# How the pressure must be set to reach the wanted density in AlP (zinc blende)

The density of AlP (zinc blende) is to be brought to 2.436 g/cm³, within 0.010 g/cm³, by choosing the pressure. Each run is a GFN1-xTB calculation in tblite. We may carry out runs at 0, 2, 4, 6 and 8 GPa and at no intermediate or additional settings.

At 8 GPa the result is 2.453 g/cm³. So far the result is too high, and pressure raises the density. This points to 4 GPa, where we obtain 2.355 g/cm³. The results at 4 GPa and 8 GPa bracket the target. At 6 GPa, between them, we obtain 2.405 g/cm³. No setting meets the tolerance. The neighbouring settings 6 GPa and 8 GPa give results either side of the target of 2.436 g/cm³, but neither lies close enough. The nearer is 8 GPa, with 2.453 g/cm³, and a straight line between the two results reaches 2.436 g/cm³ at about 7.3 GPa.

For reference, all of the runs are set out below in the order in which they were made.

| pressure (GPa) | density (g/cm³) |
|---|---|
| 8 | 2.453 |
| 4 | 2.355 |
| 6 | 2.405 |